### Tuning the density of Zr2CN (C2/m) by share of Zr replaced by Hf

The aim here is to find the share of Zr replaced by Hf at which the density of Zr2CN (C2/m) reaches 11.13 g/cm³, within 0.30 g/cm³. The calculations use MACE-MPA-0 in MACE. Calculations were possible only at 0, 33.3, 66.7, 83.3 and 100 %.

The first run, at 83.3 %, gives 12.04 g/cm³. Since the value is too high and one run leaves the direction open, we add a run at 66.7 %, giving 10.99 g/cm³.

With this result inside the tolerance, we can stop the search. From interpolation between the runs, exactly 11.13 g/cm³ corresponds to roughly 68.9 %.